### Searching among crystals of four elements for a given density

Which of 9 crystals of four elements has a density of 5.778 g/cm³, within 0.200 g/cm³? The density is calculated with LDA in VASP 6.6.1, one candidate at a time.

Listed below is the mean atomic mass, already available, for each candidate.

```
candidate           mean atomic mass (u)
ZrSiGeO6 (P2)                      31.99
Zn2AlAgO4 (I-42m)                  41.20
TaNbV2Se8 (C2/m)                   83.96
HfVCN (R3m)                        63.86
Ga4Sb2AsP (I-4)                    78.54
InCoCuPd (F-43m)                   85.93
Ge2SnTe2Se (P-3m1)                 99.69
SiSnPbC (Cm)                       91.50
MgGaInO4 (R3m)                     38.98
```

In earlier results for crystals of four elements, the mean atomic mass and the density mostly rise together: a higher mean atomic mass comes with a higher density. The search uses this.

ZrSiGeO6 is calculated first and gives a density of 2.959 g/cm³. Since the value is too low, the search moves to a higher mean atomic mass. HfVCN, with 63.86 u, gives 10.602 g/cm³. A linear estimate places the target at a mean atomic mass of about 43.74 u. Among those not yet calculated, Zn2AlAgO4 comes closest with 41.20 u. It yields 5.847 g/cm³. The result matches the target of 5.778 g/cm³ within the tolerance. This crystal is the one looked for.